# Locating a desired band gap among crystals of space group P4/mmm that contain sulfur

Among 9 crystals of space group P4/mmm that contain sulfur, one with a band gap of 2.07 eV, within 0.09 eV, was searched for by calculating candidates one by one with PBEsol in Elk. Each structure had been relaxed with r2SCAN before the present calculations. For every candidate, the mean atomic mass is available beforehand, as listed below.

| candidate | mean atomic mass (u) |
|---|---|
| Sr2SO | 55.8 |
| CdSnS2 | 73.8 |
| Zn2In2Se3S | 78.7 |
| CdHgS2 | 94.3 |
| Ba2SO | 80.7 |
| Mg2SO | 24.2 |
| Mg2SeS | 39.9 |
| Ca2SO | 32.1 |
| Cd2SO | 68.2 |

Earlier results for crystals of space group P4/mmm that contain sulfur show that those with a higher mean atomic mass mostly have a smaller band gap, and this trend guided the choice of candidates. With Ca2SO as the first candidate, the band gap is 2.23 eV. With the value above the target, we turned to Mg2SeS, whose mean atomic mass is higher at 39.9 u, giving 2.12 eV. No other candidates were needed, because this crystal meets the target of 2.07 eV within the tolerance.